To find a crystal among 14 crystals of space group P-3m1 with a maximum zone-centre phonon frequency without LO shift of 551 cm⁻¹ (within 30 cm⁻¹), I calculated candidates one at a time using PBEsol in VASP 6.6.1.

Here is the volume per atom for each candidate, taken from earlier calculations:

| candidate | volume per atom (Å³) |
|---|---|
| Ce2ZrO6 | 12.34 |
| Ga2InBiO6 | 12.46 |
| Ni2Ge3 | 14.35 |
| Cd3TeSe2 | 23.90 |
| CdAg2Au | 17.41 |
| ScAgSe2 | 20.81 |
| Ba2SnS3 | 29.15 |
| Li2HfN2 | 9.75 |
| NiRh2 | 12.61 |
| SiC2 | 9.09 |
| CsMo2BiO8 | 21.79 |
| CdPb2Te2S | 28.53 |
| CaZn2N2 | 12.13 |
| TaNb2C3 | 10.99 |

Going by earlier results for crystals of space group P-3m1, those with a larger volume per atom mostly have a lower maximum zone-centre phonon frequency without LO shift. This guides which one to try. A first run on ScAgSe2 yields 260 cm⁻¹. That is too low, so a crystal with a smaller volume per atom comes next: Ni2Ge3, whose volume per atom is 14.35 Å³. It gives 209 cm⁻¹. That moved away from the target for Ni2Ge3, so the rule based on volume per atom clearly has limits. To bring the value up, SiC2 is next, as its volume per atom is smaller (9.09 Å³). The result is 1127 cm⁻¹. A straight line through the last two results puts the target at a volume per atom of about 12.39 Å³. Of those left, Ce2ZrO6 comes nearest (12.34 Å³), and it gives 562 cm⁻¹. Close enough: this is the crystal that was wanted.